Reaching a target mean nearest-neighbour distance in CsRbSnBr2Cl4 (I-4m2) by adjusting the shear strain between [100] and [001]

Which shear strain between [100] and [001] gives CsRbSnBr2Cl4 (I-4m2) a mean nearest-neighbour distance of 2.8061 Å, within 0.0008 Å? Calculations with PBE, carried out in VASP 6.6.1, settle this. Calculations are available only at 0, +1.5, +3 and +4.5 %.

The initial run is made at 0 % and gives 2.8121 Å.

The opening run, at an outermost setting, returned a value above the target. All remaining candidates lie on one side of it. The search continues with +1.5 %, which gives 2.8062 Å.

With this value the target is reached within the tolerance. The search is complete.